One by one, 12 crystals that contain cadmium are calculated with Stillinger-Weber in LAMMPS, with the goal of finding a bulk modulus of 56 GPa within 1 GPa. The volume per atom of every candidate is already known from earlier calculations and is collected below.

| candidate | volume per atom (Å³) |
|---|---|
| Cd7HgTe8 (Cm) | 33.94 |
| Zn2Cd2HgSe3S2 (Cm) | 24.53 |
| Zn5Cd3Se3S5 (Cm) | 22.72 |
| Cd2HgTe2Se (P3m1) | 31.69 |
| Zn2CdHgSeS3 (Pm) | 22.96 |
| Cd5Se2S3 (I-4m2) | 25.95 |
| HgCdTe2 (P6_3mc) | 33.84 |
| Cd3Hg3Se5S (P3m1) | 27.41 |
| ZnCdSe2 (P3m1) | 25.08 |
| Zn3Cd3SeS5 (Cm) | 22.77 |
| Cd3HgS4 (P-43m) | 24.91 |
| Cd6TeSe3S2 (P2) | 26.62 |

Earlier results give a useful pointer here: among crystals that contain cadmium, those with a larger volume per atom tend, in most cases, to have a lower bulk modulus.

Starting with Cd5Se2S3, we obtain a bulk modulus of 58 GPa. Since the value is too high, we move to a crystal with a larger volume per atom, namely Cd6TeSe3S2 at 26.62 Å³. Its result is 56 GPa. That crystal meets the target within the tolerance, so the search concludes here, having taken two runs.